The question here concerns C (diamond): for what strain along [110] under uniaxial stress is its maximum zone-centre phonon frequency without LO shift equal to 1365 cm⁻¹, within 3 cm⁻¹? I address it with PBEsol, as implemented in VASP. The available data are limited to the settings -2.4, -1.6, -0.8 and 0 %.

The run at 0 %, with which I began, gives 1306 cm⁻¹. I began at one end of the range of settings, and the result there was too low. All remaining candidates lie on the opposite side, so the second run uses −0.8 %. It gives 1326 cm⁻¹. The straight line through the previous two results meets the target near −2.36 %. I chose −2.4 % as the closest setting and obtained 1365 cm⁻¹. This lies within the tolerance of the target, so I end the search here, after three runs.